### The biaxial strain in the (001) plane needed for a set density of TiSi2O6 (C2)

Search over biaxial strain in the (001) plane for TiSi2O6 (C2), target density 2.435 g/cm³ within 0.006 g/cm³, using PBE in VASP 6.6.1. Runs are possible only at -1.5, -0.75, 0, +0.75 and +1.5 %.

At 0 % the result is 2.401 g/cm³. The result so far is too low, and stretching a crystal usually lowers its density. -0.75 % is therefore next and gives 2.433 g/cm³. The target of 2.435 g/cm³ is met within tolerance, so the search stops here.